Selecting from crystals that contain calcium by minimum direct gap

Using LDA in CP2K, we calculate the minimum direct gap of 14 crystals that contain calcium one by one until a value of 3.0 eV, within 0.2 eV, is found. Prior to these calculations, the structures were relaxed with PBEsol. The mean atomic mass of each candidate is already known and is listed below.

| candidate | structure | mean atomic mass (u) |
|---|---|---|
| Rb2CaH4 | I4/mmm | 30.72 |
| CaCO3 | R-3c | 20.02 |
| CaZrS3 | Pnma | 45.50 |
| CaZr2PbO6 | P4/mmm | 52.57 |
| CaH12Cl2O6 | P321 | 10.43 |
| CaH12I2O6 | P321 | 19.14 |
| CaMoO4 | I4_1/a | 33.34 |
| Ca3CdO4 | P4/mmm | 37.08 |
| CaMgO4 | P2_1/c | 21.40 |
| Ca2Zn3O5 | R3m | 35.63 |
| Ca2SiO4 | Pnma | 24.61 |
| Rb2CaZnF6 | P4/mmm | 39.04 |
| CaMoS4 | I4_1/a | 44.04 |
| Ca3BiPO8 | R3m | 37.55 |

In crystals that contain calcium, as earlier results show, those with a higher mean atomic mass mostly have a smaller minimum direct gap. The search is directed accordingly.

Starting with CaZr2PbO6, we obtain a minimum direct gap of 2.7 eV. Since the result is too low, the next candidate should have a lower mean atomic mass. We choose CaMoS4, with 44.04 u, and obtain 0.4 eV. With CaMoS4, the value moves away from the target rather than toward it, showing that the mean atomic mass is not the only factor. The search goes on. With the result below the target, we continue with Rb2CaH4, whose mean atomic mass is lower at 30.72 u. It gives 2.9 eV. This crystal matches the target of 3.0 eV within the tolerance and is the one that was looked for.